This entry determines, by PBEsol calculations in Quantum ESPRESSO, the pressure at which SrF2 (fluorite) attains a Young's modulus of 105.47 GPa within 0.80 GPa. I can only run calculations at the following settings: 0, 3, 6 and 12 GPa.

I start at 0 GPa and obtain 89.84 GPa.

The first run used a setting at one end of the available range, and its result was too low. Only the settings on one side of it are left, so I run 3 GPa next. It gives 96.06 GPa.

Drawing a straight line through the two latest results, I expect the target at roughly 7.5 GPa. The nearest setting I can use is 6 GPa. It gives 100.27 GPa.

The linear estimate through the last two points is 9.7 GPa. Taking the nearest available setting, 12 GPa, I obtain 105.68 GPa.

This result lies close enough to 105.47 GPa, and the search ends after four runs.